# Search among films with (001) faces for a given electron affinity

Search among 11 films with (001) faces for an electron affinity of 6.42 eV, tolerance 0.10 eV. Each candidate run separately with PBE in Quantum ESPRESSO. The table lists the band gap for each candidate. These values come from earlier calculations.

```
candidate       crystal structure              film  band gap (eV)
CaWO4(001)                 I4_1/a             5.8 Å            4.3
Mg2ZnO3(001)                 Immm            13.6 Å            1.4
KBr(001)                rock salt            10.1 Å            4.3
ZrO2(001)                  P2_1/c             8.0 Å            3.9
NiWO4(001)                   P2/c             5.0 Å            0.2
Ga2Ge2O7(001)                C2/c             9.3 Å            2.8
ScGaO3(001)                  C2/m             5.9 Å            2.7
Co2SbAsS2(001)               P2_1            11.5 Å            0.2
Si(001)                      C2/m  11.1 Å, H-capped            1.1
SnF2(001)                P4_12_12             8.5 Å            3.9
SrTe2(001)                   Pa-3            15.9 Å            1.5
```

Among films with (001) faces, earlier results link a larger band gap to a smaller electron affinity in most cases. The choice follows this.

1. Began with Ga2Ge2O7(001), which gives 4.54 eV.
2. Under target, so smaller band gap next. Candidate NiWO4(001), band gap 0.2 eV. Result: 6.36 eV.

So this crystal meets the target of 6.42 eV. Search finished after two runs.